This search addresses the strain along [100] under uniaxial stress at which TaNbO5 (Pm) attains a band gap of 1.846 eV (tolerance 0.020 eV), using GPAW at the PBEsol level. No settings other than -1, 0, +1 and +2 % were available for the calculations.

The search is started at -1 %, where 1.738 eV is obtained. The value from the first run at an extreme setting was found to be too low, which left settings on one side only. 0 % was taken next and gave 1.753 eV.

Proceeding further in the same direction, a calculation at +2 % is performed and gives 1.898 eV. A straight line through the last two runs reaches the target at about +1.3 %. The nearest available setting, +1 %, gives 1.804 eV. No setting meets the tolerance. The neighbouring settings +1 % and +2 % give results either side of the target of 1.846 eV, but neither lies close enough. The nearer is +1 %, with 1.804 eV, and a straight line between the two results reaches 1.846 eV at about +1.4 %.